Tuning the density of Na8Ti3SnO12 (C2) by pressure

Task: find the pressure at which Na8Ti3SnO12 (C2) has a density of 4.306 g/cm³ ± 0.010 g/cm³, using PET-MAD-S 1.6+D3(BJ) in UPET. The available settings are 0, 2, 4 and 8 GPa, and no others.

The first run, at 0 GPa, gives 4.035 g/cm³. The value so far is too low. Since pressure raises the density, the next setting is 2 GPa, which gives 4.111 g/cm³.

A straight line through the last two results points to roughly 7.1 GPa. We take 8 GPa, the nearest setting available, and get 4.311 g/cm³. That meets the target 4.306 g/cm³ within the tolerance. Search complete after three runs.